## Looking through crystals that contain oxygen for a set bulk modulus

Which of 14 crystals that contain oxygen has a bulk modulus of 51 GPa, within 8 GPa? The bulk modulus is calculated with PBEsol in VASP, one candidate at a time. For each candidate, the formation energy comes from earlier calculations. They are listed below.

```
candidate,structure,formation energy (eV/atom)
GaInO2,R-3m,-1.5350
Rb3AuO,Pm-3m,-0.6322
Hf2GeSnO8,Cmmm,-2.6714
Cs2CdSeSO6,R3m,-1.4803
Li7NbO6,R3,-2.2250
Na2AlGaO4,C2/m,-2.2664
KNbO2,P6_3/mmc,-2.2373
Na2SnO3,Cmcm,-1.6586
Pb2SeSO6,Pm,-1.2479
CaCdSi2O6,C2/c,-2.6369
Si2GeSnO8,C2,-2.1924
ScAl3O6,R3,-3.2275
LiInO2,I4_1/amd,-1.8130
Li3BiO4,I-42m,-1.5653
```

For crystals that contain oxygen, the formation energy and the bulk modulus tend to move in opposite directions. Earlier results show that a higher formation energy mostly means a lower bulk modulus. The search follows that hint.

The first candidate is ScAl3O6. Its bulk modulus comes out at 219 GPa. That is too high, so the next candidate should have a higher formation energy. The choice is GaInO2, whose formation energy is -1.5350 eV/atom. It gives 145 GPa. This is above the target. A candidate with a higher formation energy should help, and Rb3AuO has one, at -0.6322 eV/atom. Its result is 18 GPa. That is too low, so the next candidate should have a lower formation energy. The choice is Pb2SeSO6, whose formation energy is -1.2479 eV/atom. It gives 55 GPa. The result for Pb2SeSO6 is 55 GPa, which meets the target of 51 GPa. The search needed four runs.